For Cu (fcc), I searched for the pressure that gives a Debye temperature of 395.17 K within 1.00 K, using PBEsol in VASP. The setting can only take the values 0, 1.5, 3, 4.5 and 6 GPa.

First run, at 0 GPa: 373.46 K. Too low at the extreme setting means the remaining settings are all on one side. The next run uses 3 GPa and returns 384.80 K. A straight line through the last two runs hits the target at about 5.7 GPa. The nearest available setting is 6 GPa, which gives 395.67 K. This meets the target within the tolerance. Total: three runs.